A hunt through crystals of space group Cmc2_1 for a given band gap

This search runs through 13 crystals of space group Cmc2_1, one HSE06@PBE calculation in GPAW at a time, until a band gap of 5.643 eV, within 0.200 eV, turns up. All calculations start from crystal structures that r2SCAN has already relaxed. We already know the mean atomic mass for all candidates. Here are the values.

| candidate | mean atomic mass (u) |
|---|---|
| Zn2CdSe3 | 80 |
| GeSnSe2 | 87 |
| AuSi2N3 | 49 |
| MgZnCdO3 | 42 |
| Li2GeO3 | 22 |
| MgZnCd2O4 | 47 |
| Si2N2O | 20 |
| BaZnF4 | 46 |
| Na2GeO3 | 28 |
| Cs2Se3 | 101 |
| Ge2N2O | 38 |
| Ga2InAs3 | 80 |
| Y3AlO6 | 39 |

Among crystals of space group Cmc2_1, a higher mean atomic mass mostly goes with a smaller band gap, according to earlier results. The search uses this to pick its next candidate.

For Ge2N2O, the first candidate, the calculation returns 4.327 eV. That is too low, so we pick a crystal with a lower mean atomic mass: Li2GeO3, with 22 u. It gives 5.664 eV. That matches the target of 5.643 eV, and the search ends after two runs.